The target is a formation energy of -2.949 eV/atom, within 0.090 eV/atom, among 11 crystals of space group Cmcm that contain oxygen. Each candidate is calculated in turn with PBEsol, using SIESTA. Below, the volume per atom of each candidate is given as found in earlier calculations.

| candidate | volume per atom (Å³) |
|---|---|
| LiTaO3 | 14.00 |
| Al2SnO5 | 11.26 |
| Al2O3 | 8.19 |
| SrLaCuO4 | 12.89 |
| BaMoO3 | 13.60 |
| MgHf2O5 | 13.21 |
| Sc2SnO5 | 13.52 |
| CsCuO | 24.88 |
| KAuO2 | 19.19 |
| SrO2 | 17.02 |
| MgTi2O5 | 11.41 |

Among crystals of space group Cmcm that contain oxygen, a larger volume per atom has mostly gone with a higher formation energy in earlier results, and the search uses this to choose.

Starting with SrLaCuO4 gives -2.506 eV/atom. Since the result exceeds the target, Al2SnO5 follows, its volume per atom being smaller at 11.26 Å³. The result is -2.565 eV/atom. With the result too high, Al2O3 is chosen for its smaller volume per atom of 8.19 Å³. It returns -2.916 eV/atom. The search ends here, since this crystal meets the target of -2.949 eV/atom.